Ba2Sn3PbO9 (P4/mmm), minimum direct gap. Want 1.57 eV, within 0.04 eV. Will scan pressure. PBE calculations in VASP 6.6.1. We can compute at 0, 2.5, 5, 7.5 and 10 GPa and at no other settings.

First calculation at 0 GPa gives 1.25 eV.

Too low at the first run, which sat at the edge of the settings. So we can only go one way. The next run uses 2.5 GPa. Result: 1.46 eV.

Good direction. Not enough. Tried 5 GPa: 1.66 eV.

Target 1.57 eV sits between 2.5 GPa and 5 GPa. No available setting in between. Neither result is within the tolerance. Closest: 5 GPa, 1.66 eV. Straight-line estimate for the target: about 3.9 GPa.